## Which of the films that contain oxygen has the wanted ionisation energy

r2SCAN calculations in VASP 6.6.1 are run one candidate at a time to find which of 13 films that contain oxygen has an ionisation energy of 6.3 eV, within 0.1 eV. Earlier calculations give the mean nearest-neighbour distance for each candidate, as listed below.

| candidate | crystal structure | film | mean nearest-neighbour distance (Å) |
|---|---|---|---|
| YAsO4(110) | I4_1/amd | 7.5 Å | 1.80 |
| NaBrO3(001) | P2_13 | 13.3 Å | 1.80 |
| TiO2(001) | Pnma | 18.0 Å | 1.84 |
| Ag2SO4(010) | Fddd | 5.7 Å | 1.73 |
| Zn2SnO4(010) | Pbam | 4.9 Å | 1.92 |
| ZnCdO2(11-20) | P3m1 | 10.1 Å | 1.99 |
| YCrO3(001) | Pnma | 5.2 Å | 1.98 |
| ZrGeO4(001) | I4_1/a | 5.3 Å | 1.83 |
| KClO3(010) | P2_1/m | 5.6 Å | 1.72 |
| MgZnO2(10-10) | R-3m | 4.3 Å | 1.89 |
| SnSiO4(100) | P-42_1m | 9.1 Å | 1.75 |
| CaWO4(101) | I4_1/a | 4.7 Å | 1.86 |
| CdGeO3(11-20) | R-3c | 7.9 Å | 1.93 |

Among films that contain oxygen, a larger mean nearest-neighbour distance has mostly gone with a lower ionisation energy in earlier results. The search uses this as a guide.

The search begins with CaWO4(101), which gives 7.6 eV. Too high. Next comes YCrO3(001), whose mean nearest-neighbour distance is larger at 1.98 Å, and it gives 4.7 eV. A straight line through the last two results puts the target at a mean nearest-neighbour distance of about 1.91 Å. Of those left, Zn2SnO4(010) comes nearest (1.92 Å), and it gives 6.3 eV. With the target of 6.3 eV met within the tolerance, this crystal is the one that was looked for.